At which shear strain between [1-100] and [11-20] does the band gap of GaN (wurtzite) reach 1.749 eV, within 0.010 eV? Calculations with PBEsol in FLEUR MaX-R8.1 should answer this. The crystal structures were relaxed beforehand with HSE06. The available settings are 0, +2.25, +4.5 and +6.75 %, and no others.

We start at +2.25 % and get 1.832 eV. The value is above the target. To see which way the setting acts, we try +6.75 % and get 1.667 eV. Going by a straight line through the last two results, the target should be near +4.5 %. At +4.5 %, the nearest setting, we get 1.755 eV. Close enough to the target of 1.749 eV. The search ends after three runs.

All runs described above, in the order they were made:

```
strain (%)  band gap (eV)
2.25                1.832
6.75                1.667
4.5                 1.755
```